Which of 11 films with (110) faces that contain tellurium has a surface energy of 0.31 J/m², within 0.02 J/m²? I calculate the surface energy candidate by candidate with PET-OMAD-S in UPET 0.3.1.

From earlier calculations I already have the mean nearest-neighbour distance for every candidate:

| candidate | crystal structure | film | mean nearest-neighbour distance (Å) |
|---|---|---|---|
| Cd3TeSe2(110) | Cmc2_1 | 4.3 Å | 2.60 |
| ZnTe(110) | zinc blende | 10.7 Å | 2.59 |
| LiInTe2(110) | I-42d | 4.6 Å | 2.81 |
| GeSn4Te5(110) | I4 | 13.9 Å | 2.94 |
| CoTe2(110) | Pa-3 | 6.7 Å | 2.48 |
| TaTe4(110) | P4/mcc | 9.2 Å | 2.83 |
| BeTe(110) | zinc blende | 17.8 Å | 2.41 |
| SnPbTe2(110) | P4/mmm | 16.2 Å | 3.08 |
| Zr5Te4(110) | I4/m | 22.8 Å | 2.91 |
| Cs2Te(110) | Pnma | 9.7 Å | 3.67 |
| HfGeTe4(110) | Cmc2_1 | 3.8 Å | 2.69 |

For films with (110) faces that contain tellurium, earlier results show the mean nearest-neighbour distance and the surface energy mostly moving in opposite directions: a larger mean nearest-neighbour distance, a lower surface energy. I choose the candidates with this in mind. For the first candidate, Cs2Te(110), the result is 0.15 J/m². Too low. The next candidate has a smaller mean nearest-neighbour distance: SnPbTe2(110) (3.08 Å). The result is 0.22 J/m². Since the result falls short of the target, I choose Zr5Te4(110), with a smaller mean nearest-neighbour distance of 2.91 Å. It yields 0.59 J/m². From a straight line through the previous two points, I expect the target at a mean nearest-neighbour distance of roughly 3.04 Å. I calculate GeSn4Te5(110) (2.94 Å), the nearest one left, and obtain 0.33 J/m². The result is close enough to 0.31 J/m², so this crystal is my answer.